The biaxial strain in the (0001) plane that gives ZnSiN2 (R-3m) a chosen band gap

At which biaxial strain in the (0001) plane does the band gap of ZnSiN2 (R-3m) come to 2.31 eV, within 0.02 eV? Calculations with PBE in VASP 6.6.1 answer this. Only the settings -1.6, -0.8, 0, +0.8 and +1.6 % are available for this search.

A first run at 0 % returns 2.14 eV. The result lies below the target. A second run at −1.6 % shows the direction and gives 2.36 eV. The runs at −1.6 % and 0 % enclose the target. A run at −0.8 %, between them, gives 2.25 eV. Between the neighbouring settings −1.6 % and −0.8 % the result passes 2.31 eV, yet neither setting reaches the tolerance. The search reports −1.6 % as the closest, with 2.36 eV, and estimates from a straight line that the target lies at about −1.24 %.